Which of 14 crystals of space group P-6m2 has a minimum direct gap of 3.0 eV, within 0.2 eV? I calculate the minimum direct gap with HSEsol in VASP, one candidate at a time. The geometries used here had been relaxed with PBEsol in advance. The mean atomic mass of each candidate is already known and is listed below.

```
candidate  mean atomic mass (u)
LaAlO3                    42.78
Cs6CuAuO2                109.00
Na6BiSb                   58.59
Sc2GaInO6                 37.04
Al2CO                     20.49
Y2AlGaO6                  37.05
Na6BiAs                   52.73
AlGaIn2O6                 42.23
MgCdAsCl                  61.77
Sc2AlGaO6                 28.26
KHfPBr2                   81.67
MgZnNF                    30.67
Y2GaInO6                  45.83
Na6BiP                    47.24
```

Earlier results for crystals of space group P-6m2 show that those with a higher mean atomic mass mostly have a smaller minimum direct gap. I used this to choose among the candidates.

Starting with MgCdAsCl, I obtain a minimum direct gap of 0.5 eV. The result is too low. I move to a lower mean atomic mass and try MgZnNF (30.67 u), which gives 1.0 eV. The last result falls short, so I turn to Al2CO, whose mean atomic mass of 20.49 u is lower. This gives 2.9 eV. This is the crystal I was looking for.